Tuning the formation energy of NbAsP (Cm) by share of Nb replaced by Ta

The aim is to find the share of Nb replaced by Ta that gives NbAsP (Cm) a formation energy of −0.653 eV/atom, to within 0.002 eV/atom. Runs with PBEsol in Quantum ESPRESSO 7.5 settle the question. Runs are available only at the following settings: 0, 25, 50, 75 and 100 %.

The first calculation is done at 0 % and comes out at −0.674 eV/atom. The search started at one end of the range of settings. That first value was too low, so the search has to head the other way. Trying 25 % gives −0.666 eV/atom. The last two runs, joined by a straight line, give an estimate of about 66 %. The next run therefore goes to 75 %, the nearest available setting, giving −0.635 eV/atom. From a straight line through the two latest results, the target should be reached at roughly 46 %. At 50 %, the nearest setting available, the result is −0.652 eV/atom. This result is close enough to the target of −0.653 eV/atom, and the search stops after four runs.